Screening of crystals of three elements for a target value of minimum direct gap

This search concerns 12 crystals of three elements, of which one with a minimum direct gap within 0.1 eV of 2.7 eV is to be found. Each candidate is evaluated separately in the unnamed plane-wave code with HSEsol. All structures were relaxed beforehand with PBE, and these geometries were kept for the present calculations. The table below lists the candidates together with their mean atomic mass, which is available beforehand.

| candidate | structure | mean atomic mass (u) |
|---|---|---|
| Zn2Cd3S5 | Cm | 62.8 |
| ZrHfO4 | P4/mmm | 55.6 |
| SnPb4S5 | I4/mmm | 110.8 |
| Ti3Si3N8 | P-6 | 24.3 |
| Be3HgO4 | Amm2 | 36.5 |
| TiZnO3 | Pna2_1 | 32.2 |
| GaIn2P3 | Imm2 | 65.4 |
| HfTiO4 | P2/c | 48.4 |
| LaTaO4 | P-4m2 | 64.0 |
| Mg2SnSe3 | P-3m1 | 67.4 |
| GaInO3 | Cm | 46.5 |
| Ga2HgS4 | P-42m | 66.9 |

For crystals of three elements, earlier results indicate that the minimum direct gap is mostly smaller where the mean atomic mass is higher. The candidates are chosen on this basis. A first calculation for Mg2SnSe3 gave a minimum direct gap of 1.4 eV. As the last result is too low, GaInO3, with a lower mean atomic mass (46.5 u), was calculated next and gave 2.6 eV. The target of 2.7 eV is thereby met within the tolerance, and this crystal is identified as the one sought.